Among 12 crystals of space group P-3m1, one was sought whose volume per atom came to 11.17 Å³, to within 0.80 Å³. The candidates were calculated one by one with PBE, using VASP. The values of the mean atomic mass, known in advance for each candidate, are collected below.

| candidate | mean atomic mass (u) |
|---|---|
| BaMg2Bi2 | 120.8 |
| As2O3 | 39.6 |
| Dy2CoP2 | 89.2 |
| CaGaFe | 55.2 |
| TaMoC2 | 75.2 |
| CeAg2As2 | 101.1 |
| VWSb2 | 119.6 |
| Hg2PbSe2S | 133.1 |
| AlGaIn2O4 | 48.8 |
| SrAu2SnO4 | 83.0 |
| MgPb2Br6 | 102.0 |
| In2AuSb2 | 134.0 |

Earlier results for crystals of space group P-3m1 had shown that those with a higher mean atomic mass mostly had a larger volume per atom, and this guided the choice.

1. For Hg2PbSe2S, the first candidate, the volume per atom was 25.11 Å³.
2. As the value was above the target, SrAu2SnO4 was calculated next, having a lower mean atomic mass, 83.0 u. It gave 18.04 Å³.
3. The value lay above the target. The next candidate therefore had a lower mean atomic mass: CaGaFe, with 55.2 u, which gave 20.82 Å³.
4. The calculation for CaGaFe went against the rule of thumb and led away from the target. Evidently more than the mean atomic mass mattered. The search went on. Since the result was too high, the search moved to As2O3, a crystal with a lower mean atomic mass of 39.6 u. Its value was 11.90 Å³.

With this, the crystal in question had been found, and the search concluded.